The question addressed is which share of Na replaced by K brings the density of NaI (rock salt) to 3.57 g/cm³, within 0.03 g/cm³. Answers are obtained from PBEsol calculations carried out in VASP 6.6.1. Calculations are available only at the following settings: 0, 25, 50, 75 and 100 %.

At 100 %, the initial calculation yields 3.19 g/cm³.

The first run used the extreme setting, and the value it gave is too low. Only settings on one side of the range remain, so 75 % is tried next. It gives 3.29 g/cm³.

A linear estimate from the last two runs places the target near 5 %. The closest setting available is 0 %, which yields 3.80 g/cm³.

A linear estimate from the two latest runs gives approximately 34 %. The nearest available setting is 25 %, where the result is 3.58 g/cm³.

This is within the tolerance around the target, and no further runs are needed. The search required four runs in total.